The following runs, performed with PET-OMAD-S in UPET, seek the share of P replaced by Sb that brings the lattice parameter a of GaAlP2 (Cm) to 14.424 Å, with a tolerance of 0.080 Å. Calculations are available only at the following settings: 0, 33.3, 50, 83.3 and 100 %.

At 50 %, the initial calculation yields 13.554 Å.

The result lies below the target. To establish the direction of the trend, a second run is performed at 100 %, with the result 14.384 Å. The deviation from the target is within the tolerance, and the search stops here.